Among 15 crystals of two elements, the search looks for a mean nearest-neighbour distance of 2.854 Å, within 0.040 Å. Each candidate receives its own calculation with PBE+D3(BJ) in VASP 6.6.1.

For every candidate, the mean atomic mass is already known and appears in the table.

| candidate | structure | mean atomic mass (u) |
|---|---|---|
| In2Te3 | P-3m1 | 122 |
| Ta2Se5 | Pmmn | 108 |
| SbI4 | Imma | 126 |
| CuI | zinc blende | 95 |
| TiS2 | P-3m1 | 37 |
| BSb | zinc blende | 66 |
| As2O3 | P2_1/c | 40 |
| MgCl2 | Cmcm | 32 |
| CuO | P4_2/mmc | 40 |
| RuS2 | Pnnm | 55 |
| SnCl4 | I4/mmm | 52 |
| InAs | zinc blende | 95 |
| CuSe3 | P4/mmm | 75 |
| RuS2 | P6_3/mmc | 55 |
| TiCl3 | P-31m | 39 |

The search relies on a trend from earlier results for crystals of two elements: where the mean atomic mass is higher, the mean nearest-neighbour distance is mostly larger as well.

As2O3 comes first and gives 1.820 Å.

The value is too low, so SbI4, with a higher mean atomic mass of 126 u, comes next and gives 3.011 Å.

That is too high, so the next candidate has a lower mean atomic mass: Ta2Se5, with a mean atomic mass of 108 u. It gives 2.391 Å.

A straight line through the last two results reaches the target at a mean atomic mass near 121 u. Nearest among those left is In2Te3 (122 u), with a result of 2.946 Å.

The search ends without a match. The results so far and the rule that guides the search place the wanted crystal at a mean atomic mass between 108 u and 122 u, but no untried candidate falls in that range. The closest result belongs to In2Te3, at 2.946 Å.